We look for the biaxial strain in the (110) plane that brings the density of NbAs (I4_1md) to 8.144 g/cm³, within 0.030 g/cm³, using PW91 calculations in GPAW. Each candidate setting must come from this list: -2, -1, 0, +1 and +2 %.

At +1 %, the calculation returns 7.744 g/cm³. The current value is too low. It is known that stretching a crystal usually lowers its density, so the search shifts to 0 % and finds 7.868 g/cm³.

A linear estimate from the last two results points to about -2.2 %. We run the closest setting, -2 %, and get 8.124 g/cm³. That meets the target of 8.144 g/cm³ within the tolerance, so no further runs are needed.